This search concerns In2Te3 (Imm2): which share of Te replaced by S brings its lattice parameter a to 4.250 Å, within 0.020 Å? Each run is a calculation with PBE in ABINIT. Runs may be made at 0, 33.3, 66.7 and 100 %. No other settings are possible.

Starting at 66.7 %, the result is 4.060 Å.

As the value is below the target and one run cannot show the direction, the next run is at 33.3 %. The result is 4.259 Å.

This agrees with the target of 4.250 Å within the tolerance. The search stops.